# Selection of a crystal of prescribed longitudinal speed of sound from crystals that contain gallium

The target is a longitudinal speed of sound of 4.163 km/s ± 0.070 km/s. Among 9 crystals that contain gallium, candidates are calculated one by one using GFN1-xTB (tblite). The volume per atom of the candidates, known from previous calculations, is listed below.

```
candidate,volume per atom (Å³)
Al3GaIn6P10 (C2),24.4
AlGa2As2P (P3m1),22.7
Al2Ga5SbAs6 (R3m),24.0
Al3GaP4 (Pm),21.7
AlGa2P3 (P3m1),22.1
Ga5InSbAs5 (P3m1),25.0
Al2GaIn4P7 (R3m),24.3
AlGa3O6 (R3),10.3
MgGa2O4 (spinel),11.0
```

Previous results for crystals that contain gallium establish a tendency for the longitudinal speed of sound to be lower where the volume per atom is larger. The search makes use of this.

1. For AlGa3O6, the first candidate, the calculated longitudinal speed of sound is 5.649 km/s.
2. This is above the target, so the next candidate has a larger volume per atom: Al3GaP4, with a volume per atom of 21.7 Å³. It gives 6.518 km/s.
3. Al3GaP4 departs from the assumed trend, so factors other than volume per atom also contribute. The search continues. The next candidate, Ga5InSbAs5, has a larger volume per atom of 25.0 Å³, chosen because the last result was too high. Its result is 4.151 km/s.

The crystal therefore matches the target of 4.163 km/s within tolerance, after three runs.